### Finding a suitable band gap among films with (11-20) faces that contain chlorine

This search looked for a crystal among 10 films with (11-20) faces that contain chlorine with a band gap of 3.89 eV, within 0.20 eV. The band gap was computed one candidate at a time, with PBEsol in VASP 6.6.1.

The table below lists the mean nearest-neighbour distance of each candidate, taken from earlier calculations.

\begin{tabular}{lrrr}
\hline
candidate & crystal structure & film & mean nearest-neighbour distance (Å) \\
\hline
Ba2PCl(11-20) & R-3m & 6.9 Å & 3.07 \\
Li3AgPCl(11-20) & R3m & 3.5 Å & 2.35 \\
MgCdAsCl(11-20) & P3m1 & 6.6 Å & 2.49 \\
Na4TlBrCl4(11-20) & R-3m & 6.1 Å & 2.81 \\
Mg2PCl(11-20) & P-6m2 & 4.5 Å & 2.52 \\
CsClO3(11-20) & R3m & 9.5 Å & 1.83 \\
Cd2AsCl(11-20) & P3m1 & 4.4 Å & 2.53 \\
Cs2TiPCl(11-20) & P-6m2 & 6.4 Å & 2.95 \\
LiAgCl2(11-20) & R-3m & 3.7 Å & 2.30 \\
LuScPCl(11-20) & R3m & 7.6 Å & 2.58 \\
\hline
\end{tabular}

Among films with (11-20) faces that contain chlorine, a larger mean nearest-neighbour distance had mostly come with a smaller band gap in earlier results, so this trend was followed when picking candidates.

I started with Cs2TiPCl(11-20), which gave 0.21 eV. The value was too low. The next candidate therefore had a smaller mean nearest-neighbour distance: LiAgCl2(11-20), with 2.30 Å, which gave 3.97 eV. Since this was close enough to 3.89 eV, this crystal was the one looked for and the search ended after two runs.